Ag (fcc): which pressure gives an elastic constant C12 of 139.48 GPa, to within 2.00 GPa? Calculations with PBEsol in Quantum ESPRESSO 7.5 should answer this. The available settings are 0, 3, 6 and 9 GPa. No runs are possible between or beyond them.

Began at 0 GPa and got 107.76 GPa. A value below the target at the end of the range leaves only one direction open. The run with 3 GPa comes next and gives 123.57 GPa. Drawing a straight line through the last two points puts the target near 6.0 GPa. The closest setting on offer is 6 GPa. Result: 138.92 GPa. This is close enough to 139.48 GPa, so the search ends here, after three runs.

All runs described above are listed below in the order in which they were made.

```
pressure (GPa)  C12 (GPa)
0                  107.76
3                  123.57
6                  138.92
```